At which pressure does the minimum direct gap of GaAlAs2 (P3m1) come to 2.31 eV, within 0.01 eV? Calculations with PBE0@PBE in GPAW 26.7.0 are used to answer this. The crystal structures had been relaxed with PBE before these calculations. The available settings were limited to 0, 0.5, 1, 1.5 and 2 GPa.

The search begins at 0.5 GPa, with a result of 2.25 eV. The result lies below the target. To find out which way to move, the next run is made at 1 GPa, which gives 2.31 eV. That result lies close enough to 2.31 eV, so no further run is needed.